Finding a target change in volume per atom among silver-doped crystals

Among 12 silver-doped crystals, which one has a change in volume per atom of 1.32 % to within 0.10 %? We calculate the change in volume per atom with MACE-MPA-0 in MACE, taking one candidate at a time.

Earlier calculations provide the distance to the site's neighbours of every candidate. These values are collected in the following table.

```
candidate,crystal structure,defect,mean distance to neighbours (Å)
Pt2Si,P31m,"Ag-doped, cell of 27 atoms",2.88
Na2Be2O3,P2_1/c,"Ag-doped, cell of 28 atoms",2.39
Cu3Sn2Bi,P-3m1,"Ag-doped, cell of 36 atoms",2.74
PdPb2,I4/mcm,"Ag-doped, cell of 24 atoms",3.06
PdIr2,I4/mmm,"Ag-doped, −0.8% biaxial strain in the (001) plane, cell of 27 atoms",2.75
CaPdBr6,R-3,"Ag-doped, cell of 32 atoms",2.71
Ba2LaTaCu2O8,P4/mmm,"Ag-doped, cell of 28 atoms",2.18
Pt,fcc,"Ag-doped, cell of 27 atoms",2.81
MgPb2Te2Se,P3m1,"Ag-doped, cell of 24 atoms",3.13
Mg3Zn2CdO6,P3m1,"Ag-doped, cell of 36 atoms",2.29
Cu2ZnSnSe4,I-42m,"Ag-doped, cell of 32 atoms",2.62
MgMnTe2,P-4m2,"Ag-doped, cell of 32 atoms",2.82
```

The search is guided by a trend seen in earlier results for silver-doped crystals, namely that those with a larger distance to the site's neighbours mostly have a smaller change in volume per atom. The first candidate is Ag-doped Ba2LaTaCu2O8. Its change in volume per atom is 2.21 %. The result lies above the target, and we therefore turn to a crystal with a larger distance to the site's neighbours: Ag-doped Na2Be2O3, whose distance to the site's neighbours is 2.39 Å. It gives 1.46 %. This is too high, so the next candidate should have a larger distance to the site's neighbours. We take Ag-doped Cu2ZnSnSe4, with a distance to the site's neighbours of 2.62 Å, and obtain 1.70 %. Contrary to the rule of thumb, Ag-doped Cu2ZnSnSe4 takes us further from the target. The distance to the site's neighbours evidently does not decide the matter alone, and we continue. Since the value is too high, we choose Ag-doped CaPdBr6, which has a larger distance to the site's neighbours of 2.71 Å. The calculation yields 1.32 %. The search ends with Ag-doped CaPdBr6, whose value of 1.32 % meets the target after four runs.